A search over the biaxial strain in the (001) plane for the density of Fe2Co (Fmmm)

This section determines the biaxial strain in the (001) plane for which Fe2Co (Fmmm) attains a density of 8.46 g/cm³, to within 0.02 g/cm³, using PBE calculations in VASP 6.6.1. Runs can be carried out only at -3, -2, -1 and 0 %, so the answer has to be found among these settings.

At 0 %, the first run gives a value of 8.23 g/cm³. Stretching a crystal usually lowers its density, as is known from physics. With the current value too low, this fixes the side on which the next setting lies, and -2 % was therefore run. Its result was 8.45 g/cm³. With this result the target of 8.46 g/cm³ is met within the tolerance, and the search ends.